## Crystals of space group Cm and the search for a wanted mean nearest-neighbour distance

The task is to find, among 15 crystals of space group Cm, a crystal with a mean nearest-neighbour distance of 2.538 Å within 0.030 Å. We use PET-OMat-S in UPET and treat the candidates one by one.

We know the mean atomic mass of all candidates in advance, as the table below shows.

| candidate | mean atomic mass (u) |
|---|---|
| Si6GeSn5 | 69.6 |
| Al3In2Sb3As2 | 82.6 |
| HfCrAs4 | 88.4 |
| TaAl2SbO8 | 40.4 |
| BaSrBi2O6 | 73.9 |
| Al3BN4 | 18.5 |
| Ga2In2SbP3 | 73.0 |
| Co3PtRh2 | 96.3 |
| Si4Ge2Sn3C5 | 48.1 |
| Al3Ga2Sb2As3 | 68.9 |
| Zn2CdTe3 | 104.3 |
| CdGe2SnN4 | 54.1 |
| Al3Ga5As8 | 64.3 |
| Al2Ga3SbAs3P | 64.1 |
| Ta2NbCN2 | 82.5 |

Within crystals of space group Cm, a crystal with a higher mean atomic mass mostly also has a larger mean nearest-neighbour distance, according to earlier results. The choice of the next candidate rests on this.

1. We take Si4Ge2Sn3C5 first and obtain a mean nearest-neighbour distance of 2.053 Å.
2. The value lies below the target. We therefore choose Ta2NbCN2, with a higher mean atomic mass of 82.5 u, and obtain 2.099 Å.
3. Since the result falls short of the target, the next candidate has a higher mean atomic mass. We take Zn2CdTe3 (104.3 u) and find 2.708 Å.
4. From a linear estimate through the last two points, the target requires a mean atomic mass near 98.2 u. The nearest remaining candidate is Co3PtRh2, at 96.3 u, which gives 2.558 Å.

The result meets the target of 2.538 Å, so this crystal is the one sought.